# Which value of the share of Ni replaced by Pd brings CoNi3Si2Ge2 (Pm) to the wanted density

To see where the density of CoNi3Si2Ge2 (Pm) comes to 7.712 g/cm³ within 0.060 g/cm³, I varied the share of Ni replaced by Pd and calculated each case with PBEsol in CP2K. I can't choose the setting freely. The runs can be done at 0, 33.3, 66.7 and 100 % and at no other values.

I started at 100 % and got 8.201 g/cm³.

The value from my first run was too high, and that run had used the last setting available in that direction. That left one side only, so I tried 33.3 % and got 7.550 g/cm³.

Since the runs at 33.3 % and 100 % bracket the target, I went to 66.7 % in between and got 7.850 g/cm³.

I could not find a setting within the tolerance. The target, 7.712 g/cm³, lies between what I got for 33.3 % and for 66.7 %, which are next to each other in the list. 66.7 % is closer, with 7.850 g/cm³, and linear interpolation suggests the target would be reached near 51 %.